**A search over the strain along [0001] under uniaxial stress for a target band gap of Ge3N4 (P6_3/m)**

The question is this. At which strain along [0001] under uniaxial stress does the band gap of Ge3N4 (P6_3/m) reach 1.74 eV, within 0.01 eV? Calculations with PBE in the unnamed code will answer it. Calculations are available only at the following settings: -1.6, -0.8, 0, +0.8 and +1.6 %.

At +0.8 %, the starting point, the value is 1.80 eV. So far the value is too high. To learn which way to go, we calculate at -0.8 % as well. This gives 1.84 eV. The direction was wrong. We reverse and try +1.6 %, which yields 1.73 eV. This is within the tolerance. No further run is needed. If we interpolate between the runs, exactly 1.74 eV corresponds to about +1.486 %.

For reference, the runs are listed below in the order in which they were made.

\begin{tabular}{lr}
\hline
strain (\%) & band gap (eV) \\
\hline
0.8 & 1.80 \\
-0.8 & 1.84 \\
1.6 & 1.73 \\
\hline
\end{tabular}